At which biaxial strain in the (001) plane does the mean nearest-neighbour distance of Sn2Pb2TeSeS2 (Pmm2) come to 2.893 Å, within 0.001 Å? This was determined from PET-MAD-S 1.6 calculations performed in UPET. Runs are available at 0, +1, +2 and +3 % and at no other settings.

The search started at 0 %, where the value obtained was 2.877 Å.

The next setting, +1 %, was selected on physical grounds: the value so far was too low, and stretching a crystal usually moves its atoms apart. This run gave 2.885 Å.

The last two results, joined by a straight line, point to about +2.0 %. A calculation at the nearest available setting, +2 %, gave 2.893 Å.

With this value inside the tolerance, the search was concluded.